The mean nearest-neighbour distance of SrCu2O2 (I4_1/amd) and the biaxial strain in the (100) plane needed to reach a given value

The question for SrCu2O2 (I4_1/amd) is this: at which biaxial strain in the (100) plane does its mean nearest-neighbour distance come to 1.980 Å, within 0.002 Å? Calculations with MACE-MPA-0+D3(BJ) in MACE will tell us. Here the choice is limited: a run can be performed at -1.5, 0, +1.5 and +3 %, and at no other setting.

The search opens with a run at 0 %, which gives 1.969 Å. We know that stretching a crystal usually moves its atoms apart. With the current value too low, this points us toward +1.5 %, and the run there gives 1.981 Å. That falls within the tolerance, so no further runs are needed, and the search is complete after two runs.